Share of As replaced by P as a means of setting the mean nearest-neighbour distance of AlBAsN (P-6m2)

This entry records the search for the share of As replaced by P at which the mean nearest-neighbour distance of AlBAsN (P-6m2) reaches 1.8278 Å, within 0.0030 Å. Each run is a PBE+D3(BJ) calculation performed in VASP. Calculations are available only at the following settings: 0, 25, 50, 75 and 100 %.

At 0 %, the initial calculation yields 1.8782 Å. At the extreme setting used first, the value was too high. This leaves only the settings on one side to be tried. The run at 25 % gives 1.8503 Å.

The straight line defined by the last two runs meets the target at approximately 45 %. The next run is therefore made at 50 %, the nearest available setting, giving 1.8360 Å. Linear estimation from the two latest results suggests a setting of about 64 %. The nearest one available, 75 %, returns 1.8290 Å. With this result inside the tolerance, the search is complete after four runs.